Search among 13 crystals of four elements for an effective electron mass of 0.387 mₑ, tolerance 0.020 mₑ. Each candidate run separately with PBE in GPAW 26.7.0. Before these runs, all structures were relaxed with LDA.

Known from earlier runs: the band gap of each candidate. See the table.

| candidate | band gap (eV) |
|---|---|
| BaHf2PbO6 (P4/mmm) | 3.61 |
| TaPb2BiO6 (Fm-3m) | 0.34 |
| ScAl2GaN4 (P3m1) | 3.00 |
| YScGaN3 (P3m1) | 0.76 |
| BaZr2PbO6 (Pm) | 3.36 |
| NaAg2PS4 (P-42_1m) | 1.46 |
| Zn5CdTe3Se3 (Cm) | 0.85 |
| Cs2RbTaSe8 (I-42m) | 0.62 |
| ScAl2InN4 (P3m1) | 1.66 |
| Zr2GeSnO8 (Immm) | 1.75 |
| Al2GaInSe6 (Cm) | 1.44 |
| LaAl2BiO6 (R32) | 2.83 |
| Li2NbBiO6 (R3) | 1.71 |

Earlier results on crystals of four elements: band gap and effective electron mass mostly rise together. A larger band gap usually means a larger effective electron mass. This guides which candidate to try. Run 1 is Al2GaInSe6. Its effective electron mass comes out at 0.230 mₑ. This is below the target, so a crystal with a larger band gap is next: Zr2GeSnO8, with 1.75 eV. It gives 0.380 mₑ. This crystal is the one we wanted. Search done after two runs.